At which pressure would the band gap of PbSe (rock salt) come to 0.44 eV, within 0.02 eV? We answered this with r2SCAN runs in VASP 6.6.1. Only the settings 0, 2, 4 and 6 GPa were accessible to the calculations.

Starting at 0 GPa, we obtained 0.67 eV. Because the first run, at an extreme setting, already gave a value that was too high, the search could only move in one direction. 2 GPa came next and gave 0.55 eV. A linear estimate from the last two runs put the target near 3.8 GPa, so we ran at 4 GPa, the closest setting available. It gave 0.44 eV. This met the target of 0.44 eV within the tolerance after three runs in total.